**Search of crystals that contain tin for a wanted Young's modulus**

For 8 crystals that contain tin, the aim was to find one with a Young's modulus of 53.52 GPa, within 8.00 GPa. The Young's modulus was obtained one candidate at a time, with PBEsol in VASP. For each candidate the mean nearest-neighbour distance was known beforehand from earlier calculations, as shown in the following table.

\begin{tabular}{lrr}
\hline
candidate & structure & mean nearest-neighbour distance (Å) \\
\hline
BaSnTe2 & R-3m & 3.274 \\
Mg2SnSe3 & Immm & 2.746 \\
Si7GeSn2 & Imm2 & 2.421 \\
Ti2GeSnO8 & P-1 & 1.929 \\
SiGe2SnO8 & P-1 & 1.845 \\
ZnGeSn2O6 & R3 & 2.071 \\
ZrGe2SnO8 & C222 & 1.928 \\
Sn6SeS5 & P-3m1 & 2.879 \\
\hline
\end{tabular}

Among crystals that contain tin, earlier results indicate that the Young's modulus is mostly lower where the mean nearest-neighbour distance is larger. This served as a guide in the search.

The first candidate taken was Si7GeSn2, and its Young's modulus came out as 114.67 GPa. Too high a result was obtained, and the next candidate, Mg2SnSe3, was picked for its larger mean nearest-neighbour distance of 2.746 Å. Its result is 83.99 GPa. The result exceeded the target, and Sn6SeS5, whose mean nearest-neighbour distance was 2.879 Å, was chosen for its larger mean nearest-neighbour distance. It gave 83.58 GPa. To bring the result down, BaSnTe2 was taken next, as its mean nearest-neighbour distance of 3.274 Å is larger. It gave 51.46 GPa. This agrees with the target of 53.52 GPa within the tolerance, and the search was concluded with this crystal. In total, four runs were made.